Which of the crystals that contain aluminium has the Young's modulus we want

Take 10 crystals that contain aluminium. We're looking for a Young's modulus of 88.5 GPa, to within 5.0 GPa. We compute one candidate at a time, with optB88-vdW in CP2K. Here is what earlier calculations give for the formation energy of each candidate.

```
candidate   structure  formation energy (eV/atom)
AlGaBi2          P3m1                        0.00
AlGaInAs3        P3m1                       -0.36
AlIn2Sb2As      I-4m2                       -0.19
AlRu        CsCl type                       -0.63
AlInSbAs         P3m1                       -0.26
LiAlS2           R-3m                       -1.49
Al2SbAs           R3m                       -0.42
InAlN2           P3m1                       -0.77
AlGaInSb3        P3m1                       -0.17
La2AlSi          Amm2                       -0.59
```

Here is a useful trend. Among crystals that contain aluminium, when the formation energy is higher, the Young's modulus is mostly lower. Earlier results show this. We follow it.

Let's begin with AlGaInAs3. We get 82.1 GPa.

That's below the target. We go for a lower formation energy: Al2SbAs, with -0.42 eV/atom. Result: 86.4 GPa.

This crystal fits. The search ends here.